Search over pressure for a set density of ZrHfCl6 (P312)

At what pressure does the density of ZrHfCl6 (P312) reach 4.743 g/cm³, within 0.030 g/cm³? To be settled by PBE+D3(BJ) calculations in VASP. Only 0, 1.5, 3, 4.5 and 6 GPa can be run, and nothing else is available.

Run 1, at 0 GPa, gives 4.201 g/cm³. 3 GPa next, because the value is too low and pressure raises the density. Result: 4.615 g/cm³. From a linear estimate the target lies at about 3.9 GPa. The run at 4.5 GPa, as near as is available, gives 4.757 g/cm³. Inside the tolerance, so search finished. Total: three runs.